**Minimum direct gap among crystals that contain indium**

For 9 crystals that contain indium, the minimum direct gap is calculated successively with HISS+SOC in the unnamed code until one is found with a value of 2.396 eV, within 0.070 eV.

Each candidate's mean atomic mass has been determined previously and is shown below.

| candidate | structure | mean atomic mass (u) |
|---|---|---|
| Al3Ga2InAs6 | P3m1 | 65.4 |
| In5As4P | Imm2 | 90.5 |
| Al3Ga2InN6 | P3m1 | 34.9 |
| AlIn3Sb4 | P3m1 | 107.3 |
| AlIn3P4 | P3m1 | 61.9 |
| Al3Ga2InP6 | P3m1 | 43.4 |
| GaInTe2 | I4/mcm | 109.9 |
| AlIn3As4 | P3m1 | 83.9 |
| Al3Ga2InSb6 | P3m1 | 88.8 |

The choice of candidates rests on earlier findings for crystals that contain indium, according to which their mean atomic masses and minimum direct gaps mostly vary in opposite directions.

The search begins with GaInTe2, for which the calculation gives 0.299 eV.

The value lies below the target. The next candidate is therefore AlIn3P4, with a lower mean atomic mass of 61.9 u, and its calculation yields 2.357 eV.

This crystal is therefore the one sought, and the search concludes.